Goal: find among 11 crystals of three elements a crystal whose effective hole mass is 0.388 mₑ, within 0.070 mₑ. Each candidate was calculated separately with PBEsol+D3 in SIESTA 5.4.2. All calculations started from structures that had been relaxed with r2SCAN.

Earlier calculations had given the minimum direct gap for every candidate, as shown in the following table.

```
candidate	structure	minimum direct gap (eV)
MgZn3O4	Pm	1.25
SiCO4	I4_1md	4.84
ZnSnO2	Pmmn	1.04
Sr3Si2P4	C2/c	1.06
Zn5HgTe6	Cm	0.92
Al2In3P5	I-4m2	1.24
Sr3Si2Sb4	C2/c	0.57
Ga2AsP	Pmn2_1	1.08
SnSiO4	P2	2.12
Sr3Si2As4	C2/c	0.97
Cd5Te4Se	I-4m2	0.57
```

For crystals of three elements, earlier results indicated that the effective hole mass is mostly larger where the minimum direct gap is larger. The choice was guided by this.

A first calculation for Sr3Si2P4 gave 1.552 mₑ.

Too high. The next candidate, Sr3Si2Sb4, had a smaller minimum direct gap of 0.57 eV and came out at 0.285 mₑ.

Since the result was too low, we chose Zn5HgTe6, with a larger minimum direct gap (0.92 eV). Its result was 0.157 mₑ.

Against the rule of thumb, Zn5HgTe6 took the result further from the target. The minimum direct gap alone did not decide it, and we continued. Since the result was too low, we chose ZnSnO2, with a larger minimum direct gap (1.04 eV). Its result was 0.682 mₑ.

This was too high, so a crystal with a smaller minimum direct gap came next: Sr3Si2As4, whose minimum direct gap is 0.97 eV. It gave 0.360 mₑ.

This was the crystal we were looking for, so the search ended after five runs.